Goal: find the strain along [110] under uniaxial stress at which the minimum direct gap of PbTiO3 (P4mm) reaches 3.394 eV, within 0.030 eV. Calculated with HSEsol in VASP. Crystal structures: relaxed with PBEsol first. The values here were calculated on those. We can compute at -1.6, -0.8, 0, +0.8 and +1.6 % and at no other settings.

Initial setting 0 %. Got 3.520 eV. Over the target. A second setting is needed, -0.8 %. Result is 3.696 eV.

From a straight line through the last two results: about +0.57 %. Nearest setting, +0.8 %, gives 3.390 eV. This meets the target of 3.394 eV. Done after three runs.

All runs so far, in the order they were made:

| strain (%) | minimum direct gap (eV) |
|---|---|
| 0 | 3.520 |
| -0.8 | 3.696 |
| 0.8 | 3.390 |